**SrSnO3 (I4/mcm): the strain along [110] under uniaxial stress required for a prescribed minimum direct gap**

The aim was to find the strain along [110] under uniaxial stress that brings the minimum direct gap of SrSnO3 (I4/mcm) to 1.869 eV, within a tolerance of 0.010 eV, on the basis of PBEsol calculations carried out in VASP 6.6.1. Runs can be carried out only at -3.6, -2.4, -1.2 and 0 %, with no intermediate settings.

The search starts at 0 % with a result of 1.843 eV. With the first run placed at one end of the range of settings and its result too low, all remaining candidates lie on a single side. Among them, −2.4 % comes next, and it gives 1.972 eV. The results at −2.4 % and 0 % enclose the target, so we continued at −1.2 % between them, which gives 1.908 eV. The target of 1.869 eV lies between the results for the neighbouring settings −1.2 % and 0 %, but neither result is within the tolerance. The closer of the two is 0 %, with 1.843 eV, and a straight line between the two results reaches the target at about −0.5 %.